Searching crystals that contain tantalum for a wanted formation energy

We looked for a crystal with a formation energy of −1.43 eV/atom, give or take 0.08 eV/atom, among 9 crystals that contain tantalum. Candidates were calculated one by one with PW91 in SIESTA 5.4.2. For each candidate, the mean atomic mass is already available:

```
candidate           structure  mean atomic mass (u)
TaCrN2                   Imm2                  65.2
Sr2LaTaO6              P4/mmm                  59.1
HfTaNb2MoC5              Imm2                  70.1
KTaO3        cubic perovskite                  53.6
Ta2NbWO8                 P2/m                  63.9
TiTaN2                   Imm2                  64.2
LiTaO3                   Cmcm                  47.2
TaVN2                    Imm2                  65.0
Ta2NbWS8                 P2/m                  74.6
```

Since earlier results for crystals that contain tantalum show a higher mean atomic mass mostly going with a higher formation energy, the search follows that pattern when choosing candidates.

A first calculation for TiTaN2 gives a formation energy of −1.54 eV/atom. Too low. We move to a higher mean atomic mass and try TaCrN2 (65.2 u), which gives −1.03 eV/atom. That is too high, so next comes a crystal with a lower mean atomic mass: TaVN2, at 65.0 u. It gives −1.40 eV/atom. That matches the target of −1.43 eV/atom, so the search ends here.